## Searching among crystals that contain tin for a chosen band gap

The task is to find, among 13 crystals that contain tin, one with a band gap of 2.578 eV, give or take 0.200 eV. Candidates are calculated one by one with HSE03 in the unnamed code. Before any of these values were calculated, the structures were relaxed using PBE. The candidates and their known values of mean atomic mass are these:

```
candidate            mean atomic mass (u)
HfTiNi2Sn2 (Pmn2_1)                 96.86
GeSn3O8 (C2/m)                      46.40
SnSiO4 (I-4)                        35.13
MgCd2SnO4 (P4mm)                    53.98
Sr2ZrSnO6 (I4/m)                    48.12
SnC (R3m)                           65.36
Zr3Sn3N8 (Imm2)                     52.99
SnC (wurtzite)                      65.36
SnC (P6_3mc)                        65.36
Si2SnC (Pmn2_1)                     46.72
SiSn3 (P-4m2)                       96.05
Sr2TiSnO6 (Pmm2)                    43.78
SnC (zinc blende)                   65.36
```

The choice is guided by what earlier results show for crystals that contain tin: those with a higher mean atomic mass mostly have a smaller band gap.

The first candidate is MgCd2SnO4, with a band gap of 0.851 eV. Too low, so we turn to a lower mean atomic mass, choosing SnSiO4 (35.13 u), which gives 4.654 eV. A linear estimate from the two latest results places the target at about 45.42 u in mean atomic mass. GeSn3O8, at 46.40 u, is the closest remaining candidate, giving 2.097 eV. A straight line through the last two results puts the target at a mean atomic mass of about 44.28 u. The nearest of the remaining candidates is Sr2TiSnO6, at 43.78 u, and it gives 3.704 eV. The search ends here without a match. Judging by the results so far and the rule that steered the search, the crystal we are after should have a mean atomic mass between 43.78 u and 46.40 u, yet none of the candidates still untried falls in that window. The nearest result came from GeSn3O8, at 2.097 eV.